The task: find which of 8 films with (100) faces that contain tellurium reaches an electron affinity of 3.88 eV, within 0.07 eV, calculating one candidate at a time with r2SCAN+rVV10 in VASP 6.6.1. All structures had first been relaxed, using PBEsol.

For each candidate, the band gap is known from earlier calculations:

\begin{tabular}{lrrr}
\hline
candidate & crystal structure & film & band gap (eV) \\
\hline
BaTe3(100) & P-42\_1m & 15.8 Å & 1.085 \\
Mg5TeS4(100) & I-4m2 & 4.1 Å & 1.629 \\
LaTeF(100) & P4/nmm & 10.6 Å & 1.571 \\
Pb4TeSe2S(100) & I4/mmm & 15.4 Å & 0.542 \\
YAgTe2(100) & P-42\_1m & 17.3 Å & 0.921 \\
MgHg4Te5(100) & I-4m2 & 9.2 Å & 1.053 \\
GeTe(100) & – & 12 Å, Ge at the surface & 0.378 \\
In2TeS(100) & Pmn2\_1 & 6.3 Å & 0.359 \\
\hline
\end{tabular}

Among films with (100) faces that contain tellurium, a larger band gap mostly goes with lower values of electron affinity, according to earlier results. The search uses this. The first result, for Pb4TeSe2S(100), is 3.80 eV. That is too low, so a crystal with a smaller band gap comes next: GeTe(100), with 0.378 eV. It gives 3.85 eV. Being close enough to 3.88 eV, this crystal ends the search.